We want to know at what pressure the volume per atom of YTlAu2 (Heusler) comes to 20.760 Å³, give or take 0.020 Å³. To find out, we run PBEsol in VASP 6.6.1. The available settings are 0, 0.5, 1 and 1.5 GPa. Nothing in between can be computed.

The first run, at 0 GPa, gives 21.046 Å³. We know that pressure lowers the volume per atom. With the current value too high, that points towards 1 GPa, and the run there gives 20.827 Å³. A straight line through the last two runs reaches the target at about 1.31 GPa. The nearest setting available is 1.5 GPa, which gives 20.722 Å³. Here the search runs out of settings. 20.760 Å³ lies between what 1 GPa and 1.5 GPa give, but both results are outside the tolerance. The nearer one comes from 1.5 GPa, with 20.722 Å³. A straight line between the two results suggests about 1.32 GPa as the setting that would reach the target.